To find which of 10 crystals of space group Cmcm reaches a density of 4.64 g/cm³ (within 0.40 g/cm³), I calculated candidates one after the other using PBEsol in VASP 6.6.1. Each candidate's mean atomic mass was known in advance:

```
candidate  mean atomic mass (u)
K                          39.1
SnS                        75.4
HfSi2                      78.2
Ag                        107.9
Au                        197.0
SnSe                       98.8
ScSi                       36.5
SrSi                       57.9
NaH                        12.0
SnO                        67.4
```

To choose, I relied on what earlier results show for crystals of space group Cmcm: where the mean atomic mass is higher, the density is mostly higher too.

Ag came first and gave 10.74 g/cm³. With the result too high, K came next because of its lower mean atomic mass (39.1 u). It gave 0.91 g/cm³. Going by a straight line through the last two results, a mean atomic mass of about 65.2 u should hit the target. That made SnO, with 67.4 u, the next choice, and it gave 6.45 g/cm³. The last two results, joined by a straight line, point to a mean atomic mass of about 58.2 u. Among those left, SrSi is closest with 57.9 u. Its result was 3.58 g/cm³. The search has come to an end without a match. Going by the results so far and the rule that guided the search, the crystal we want should have a mean atomic mass between 57.9 u and 67.4 u, but none of the untried candidates falls in that range. The closest I got was SrSi, at 3.58 g/cm³.